# Selection by density from crystals of space group P-6m2

Target: density of 10.01 g/cm³ (tolerance 0.40 g/cm³). Candidates: 10 crystals of space group P-6m2. Method: PBEsol, VASP, one candidate per run. Mean atomic mass is already known for each candidate:

| candidate | mean atomic mass (u) |
|---|---|
| Y4AsPSe3 | 77.6 |
| Sc3GaN4 | 32.6 |
| InNi2Ag3 | 92.6 |
| Pb4Se3S | 137.2 |
| Ba2Ag2SbP | 107.2 |
| HfTa5N6 | 97.3 |
| Ir3Mo | 168.2 |
| GeSn2O3 | 59.7 |
| Cu6PtRh | 84.9 |
| ZnPbS2 | 84.2 |

The choice of the next candidate follows a trend seen in earlier results for crystals of space group P-6m2: a higher mean atomic mass mostly comes with a higher density.

Candidate 1: Ir3Mo, result 19.49 g/cm³.

Too high. Next candidate with a lower mean atomic mass: HfTa5N6 (97.3 u), result 15.26 g/cm³.

The value is too high. GeSn2O3, whose mean atomic mass is lower at 59.7 u, is calculated next and gives 6.89 g/cm³.

A straight line through the last two results puts the target at a mean atomic mass of about 73.7 u. Of the candidates left, Y4AsPSe3 comes nearest, at 77.6 u, and it gives 4.86 g/cm³.

The result for Y4AsPSe3 moved away from the target, contrary to the rule of thumb. Mean atomic mass is therefore not the only factor. Since the value is below the target, InNi2Ag3 is chosen for its higher mean atomic mass (92.6 u). Result: 10.04 g/cm³.

This crystal is the one that was looked for.